This search looked for the biaxial strain in the (001) plane at which SiC3 (P-4m2) had a minimum direct gap of 1.67 eV, within 0.01 eV. All runs used PBEsol in SIESTA 5.4.2. Calculations were possible only at -2, -1, 0, +1 and +2 %, so the search was restricted to these settings.

A first run was made at −1 %. It gave 1.73 eV.

The value was above the target. Since a single run gave no direction, we tried +1 % next, which gave 1.61 eV.

From the last two runs, a linear estimate placed the target near 0.0 %. We used the closest available setting, 0 %, and obtained 1.67 eV.

That result was close enough to 1.67 eV, so the search stopped after three runs.

Each run described above appears in the table that follows, in the order in which it was carried out.

```
strain (%)  minimum direct gap (eV)
−1                             1.73
1                              1.61
0                              1.67
```